Crystal selection by formation energy among crystals that contain titanium

Among 13 crystals that contain titanium, a crystal with a formation energy of -2.215 eV/atom (tolerance 0.070 eV/atom) is sought. Each candidate is calculated separately with MACE-MPA-0+D3(BJ) in MACE. For each candidate, the volume per atom from earlier calculations is as follows.

<table>
<tr><th>candidate</th><th>structure</th><th>volume per atom (Å³)</th></tr>
<tr><td>TiHgCl2O2</td><td>Pmm2</td><td>18.8</td></tr>
<tr><td>Sr2ZrTiO6</td><td>Pmm2</td><td>13.5</td></tr>
<tr><td>MgTiO3</td><td>C2/m</td><td>10.6</td></tr>
<tr><td>Hf3TiSe8</td><td>P-4m2</td><td>22.3</td></tr>
<tr><td>Ba3Ti2O7</td><td>Fmm2</td><td>14.5</td></tr>
<tr><td>BaHfTiSnO6</td><td>F-43m</td><td>13.4</td></tr>
<tr><td>TiTa2SnO8</td><td>I-42m</td><td>11.7</td></tr>
<tr><td>ZrHfTiSiO8</td><td>I-4m2</td><td>11.7</td></tr>
<tr><td>BaSr2Ti4PbO12</td><td>P4/mmm</td><td>12.3</td></tr>
<tr><td>TiPbSeO2</td><td>P4/mmm</td><td>16.2</td></tr>
<tr><td>ZrTiO4</td><td>R-3m</td><td>10.2</td></tr>
<tr><td>HfTiO4</td><td>P-4m2</td><td>10.4</td></tr>
<tr><td>KBaTiNbO6</td><td>F-43m</td><td>13.0</td></tr>
</table>

In earlier results for crystals that contain titanium, crystals with a larger volume per atom mostly also had a higher formation energy, and this is used to direct the search. For ZrHfTiSiO8, the first crystal calculated, the formation energy comes out as -3.368 eV/atom. Since the value falls short of the target, the search moves to a larger volume per atom. TiPbSeO2, at 16.2 Å³, gives -1.731 eV/atom. A straight line through the last two results puts the target at a volume per atom of about 14.9 Å³. Of the remaining candidates, Ba3Ti2O7 (14.5 Å³) comes nearest. It gives -3.249 eV/atom. The search ends here without a candidate. According to the rule that guided it and the values computed so far, the wanted crystal would have a volume per atom from 14.5 Å³ to 16.2 Å³, and none of the candidates not yet computed lies in that interval. Of the crystals computed, TiPbSeO2 came closest, at -1.731 eV/atom.